At which share of Ni replaced by Fe does the net spin moment per atom of MnCoNi6 (P4/mmm) reach 1.28 μB, within 0.06 μB? Calculations with r2SCAN in the unnamed plane-wave code are used to find it. The crystal structures had been relaxed beforehand with PBE. Only the settings 0, 16.7, 50 and 83.3 % are available for runs.

Starting at 83.3 % gives 2.47 μB. Because the first run sat at the edge of the range and its value was too high, the search can only move in one direction. 50 % is next and yields 1.98 μB. A straight line through the last two runs reaches the target at about 2 %. The nearest available setting is 0 %, which gives 1.27 μB. That meets the target of 1.28 μB. Search complete.